It is asked at which biaxial strain in the (0001) plane the density of Ag (P6_3/mmc) reaches 11.411 g/cm³, within 0.030 g/cm³. The question is answered by calculations with LDA in CP2K. The settings open to calculation are restricted to -4.5, -3, -1.5 and 0 %.

A value of 10.983 g/cm³ results from the first run, at 0 %. The value obtained so far is too low. Since stretching a crystal usually lowers its density, the next run is made at -3 %, which gives 11.412 g/cm³.

Since this falls within the tolerance, the search is complete, two runs having been made. Interpolated between the runs, the setting for exactly 11.411 g/cm³ is about -2.99 %.